Screening of films with (11-20) faces for a given surface energy

Among 11 films with (11-20) faces, a crystal with a surface energy of 1.0 J/m², within 0.1 J/m², is sought. Candidates are calculated one after another with MACE-MPA-0, using MACE.

The mean nearest-neighbour distance of each candidate is known from earlier calculations and is listed below.

\begin{tabular}{lrrr}
\hline
candidate & crystal structure & film & mean nearest-neighbour distance (Å) \\
\hline
LaAgO2(11-20) & R-3m & 7.7 Å & 2.1285 \\
NaSbTeSe(11-20) & R3m & 4.2 Å & 2.7137 \\
TaVC(11-20) & P3m1 & 7.6 Å & 2.0473 \\
CdS(11-20) & wurtzite & 6.3 Å & 2.5239 \\
ZnGeO3(11-20) & R-3 & 7.5 Å & 1.8990 \\
HfNbCrN3(11-20) & P3m1 & 9.5 Å & 2.0877 \\
VB2(11-20) & P6/mmm & 7.5 Å & 1.8873 \\
K4ZnP2(11-20) & R-3m & 5.7 Å & 2.7464 \\
Ga2AsP(11-20) & P3m1 & 5.9 Å & 2.3712 \\
NbSi2C3(11-20) & P3m1 & 7.9 Å & 1.8949 \\
CoCuSi4(11-20) & R-3m & 3.9 Å & 2.3508 \\
\hline
\end{tabular}

Earlier results show a trend for films with (11-20) faces: those with a larger mean nearest-neighbour distance mostly have a lower surface energy. Candidates are chosen with this in mind.

Beginning with CdS(11-20), the calculation yields a surface energy of 0.3 J/m². To bring the result up, a candidate with a smaller mean nearest-neighbour distance is needed. The next calculation is for CoCuSi4(11-20), with a mean nearest-neighbour distance of 2.3508 Å, and gives 1.1 J/m². With this result inside the tolerance, the search identifies this crystal as the one sought.